For Mg3Al2N4 (C2/c), the question is which strain along [001] under uniaxial stress brings the density to 3.14 g/cm³, within 0.01 g/cm³. Runs with PET-MAD-S 1.6 in UPET 0.3.1 settle it. We are restricted to the settings -3, -1.5, 0, +1.5 and +3 %, since these are the only ones for which calculations can be run.

We begin at −3 % and obtain 3.16 g/cm³. The value so far is too high. Since stretching a crystal usually lowers its density, the next setting lies on the side that corrects this, and it is −1.5 %. It gives 3.13 g/cm³. That is within the tolerance, and the search stops here.